Screening crystals of four elements by elastic constant C13

Using LDA in the unnamed plane-wave code, the elastic constant C13 was calculated for one candidate at a time, to find which of 11 crystals of four elements reaches 127.48 GPa, within 4.00 GPa.

Earlier calculations give the following values of formation energy for the candidates.

```
candidate    structure  formation energy (eV/atom)
Mn6ZnGeC2       P4/mmm                     −0.0773
Ag2GePbO4        P-3m1                     −0.7897
SrCaSn2O6       P4/mmm                     −2.4709
Cs2RbTaO8        I-42m                     −1.7194
LaYAl2O6        P4/mmm                     −3.6633
Zn2Cd2Te3Se        R3m                     −0.3613
Zn8SiGe2Sn      I4/mmm                      0.1234
Cd6TeSe3S2        P3m1                     −0.5402
BaBiAsO6          P312                     −1.8422
Ba2TiRuO6       P4/mmm                     −2.8588
ScAl2GaO6           R3                     −3.1990
```

Among crystals of four elements, a higher formation energy has mostly gone with a lower elastic constant C13 in earlier results, and the search uses this.

The search begins with BaBiAsO6, which gives 57.40 GPa.

That is too low, so a crystal with a lower formation energy comes next: LaYAl2O6, with a formation energy of −3.6633 eV/atom. It gives 134.85 GPa.

Drawing a straight line through the two most recent results gives a formation energy of roughly −3.4900 eV/atom. Among those left, ScAl2GaO6 (−3.1990 eV/atom) is nearest, and its result is 133.30 GPa.

The result lies above the target. We therefore moved to a higher formation energy and tried Ba2TiRuO6 (−2.8588 eV/atom), which gives 126.13 GPa.

The search is finished: this is the crystal that was sought, found after four runs.